We ask at which biaxial strain in the (11-20) plane the density of CuAuSnBi (P3m1) reaches 10.612 g/cm³, within 0.020 g/cm³, and answer with PBE calculations in the unnamed plane-wave code. Here the calculation accepts only a few settings, namely -2, -1, 0, +1 and +2 %.

The first run, at -1 %, gives 10.705 g/cm³. The last value is too high, and stretching a crystal usually lowers its density. So we step to 0 %, where the calculation returns 10.624 g/cm³. This result meets the target within the tolerance, and the search ends.